At what strain along [001] under uniaxial stress does the mean nearest-neighbour distance of Ba2HfPbO6 (P4/mmm) come to 2.277 Å, within 0.001 Å? To find out, we ran r2SCAN calculations in the unnamed plane-wave code at several settings. Only the settings -2.4, -1.2, 0, +1.2 and +2.4 % are available for runs, so the search is limited to these.

The search begins at 0 %, where the value is 2.271 Å.

Our current value is too low. Physics points the way here: stretching a crystal usually moves its atoms apart. Following that, we moved to +2.4 % and obtained 2.277 Å. That is close enough to the target of 2.277 Å, and no further runs are needed.